Finding the right biaxial strain in the (0001) plane for a target density of Si7SnC8 (R3m)

Using PBEsol in VASP, we search for the biaxial strain in the (0001) plane that gives Si7SnC8 (R3m) a density of 3.82 g/cm³, within a tolerance of 0.01 g/cm³. Calculations can be done at -1, 0, +1 and +2 % and at no other settings.

A first run at −1 % comes out at 3.95 g/cm³. So far the result is too high. We know that stretching a crystal usually lowers its density. That points us to +1 %, and this run gives 3.81 g/cm³. That meets the target, so we stop after two runs.